# A prescribed minimum direct gap for NaYAsBr (R3m) and the biaxial strain in the (0001) plane required to reach it

For NaYAsBr (R3m), the biaxial strain in the (0001) plane is sought at which the minimum direct gap amounts to 2.182 eV, with a tolerance of 0.010 eV. Calculations with WC in FLEUR serve to find it. The crystal structures had been relaxed beforehand with LDA. The settings open to calculation are restricted to -2, -1, 0, +1 and +2 %.

The search is begun at 0 %, where 2.060 eV is obtained. The value obtained is too low. To establish which way to go, a further run is carried out at +2 %, which yields 2.183 eV. Since this falls within the tolerance, the search is complete, two runs having been made.